To find a crystal among 12 crystals of space group Ccce whose lattice parameter a is 5.3087 Å, within 0.0500 Å, we run PET-OMAD-S calculations in UPET for one candidate at a time. We already know the mean atomic mass of every candidate, as the table below shows.

| candidate | mean atomic mass (u) |
|---|---|
| In4Cu | 104.6 |
| Y2WO6 | 50.8 |
| Al4Cu | 34.3 |
| ZnPb4 | 178.8 |
| Al4Pt | 60.6 |
| PtSi4 | 61.5 |
| La2WO6 | 62.0 |
| CuSi4 | 35.2 |
| PdSn4 | 116.3 |
| ZnAl4 | 34.7 |
| IrSn4 | 133.4 |
| PdPb4 | 187.0 |

Since earlier results for crystals of space group Ccce show that a higher mean atomic mass mostly goes with a larger lattice parameter a, this trend serves as a guide in the search.

The first candidate is PdPb4, and its lattice parameter a comes out as 6.6960 Å.

Being above the target, this points to a lower mean atomic mass, so we try Y2WO6 at 50.8 u. It yields 5.4147 Å.

From a linear estimate based on the last two candidates, a mean atomic mass of about 39.5 u should meet the target. The nearest remaining crystal is CuSi4, with 35.2 u, and its result is 5.3322 Å.

That settles the search: this crystal is the one that was looked for.